Target band gap for Nb2O5 (C2/m) and the strain along [001] under uniaxial stress that yields it

Target: a band gap of 4.189 eV for Nb2O5 (C2/m), within 0.020 eV. The strain along [001] under uniaxial stress is varied. Runs use HISS in the unnamed code. Runs are available only at -3, -2, -1 and 0 %.

The first run is at 0 %. It gives 4.558 eV.

First run: extreme setting, value too high. Remaining settings lie on one side. Run at -2 % gives 4.326 eV.

A straight line through the last two runs reaches the target at about -3.2 %. The nearest setting available is -3 %. It gives 4.198 eV.

This meets the target of 4.189 eV. No further runs.